The question here is which pressure gives In2PI (R3m) a lattice parameter c of 25.9578 Å, to within 0.0500 Å. Calculations with PBE+D3(BJ), run in GPAW, are used to answer it. Within this protocol, a run can be made at each of 0, 0.5, 1 and 2 GPa, and at no setting outside this list.

Starting at 0 GPa, the result is 26.2854 Å.
Because pressure usually shortens the lattice parameters, a result that is too high tells us which side to search next. The protocol takes 1 GPa and obtains 25.7368 Å.
From the last two results a linear estimate of 0.60 GPa follows. The nearest available setting to this is 0.5 GPa, which gives 25.9794 Å.
The deviation from the target is now within the tolerance. The search therefore ends after three runs.